To find the pressure that gives TiNbGe4 (F222) a density of 8.2 g/cm³ (within 0.1 g/cm³), I ran CP2K 2026.2 with PBE at several settings. The calculations can only be done at 0, 5, 10 and 20 GPa, so those are the values to pick from.

At 0 GPa, the result was 7.2 g/cm³. So far the value is too low. Since pressure raises the density, the next setting should be 5 GPa. It gives 7.5 g/cm³. A straight line through the last two runs reaches the target at about 16.7 GPa. The nearest available setting is 20 GPa. It gave 8.2 g/cm³. This lies within the tolerance of the target. The search took three runs.